At which biaxial strain in the (0001) plane does the density of ZnCdTe2 (P3m1) reach 5.49 g/cm³, within 0.01 g/cm³? Calculations with PBE in GPAW answer this. Calculations can be run at -1, -0.5, 0, +0.5 and +1 % only.

The search starts at 0 %, with a result of 5.52 g/cm³. So far the result is too high, and because stretching a crystal usually lowers its density, the search moves to +1 %: 5.45 g/cm³. By a straight line through the last two runs, the target lies near +0.43 %. At +0.5 %, the nearest available setting, the result is 5.49 g/cm³. The result is within the tolerance, and the search stops.

All runs described above are listed below in the order in which they were made.

```json
[
  {"strain (%)": 0, "density (g/cm³)": 5.52},
  {"strain (%)": 1, "density (g/cm³)": 5.45},
  {"strain (%)": 0.5, "density (g/cm³)": 5.49}
]
```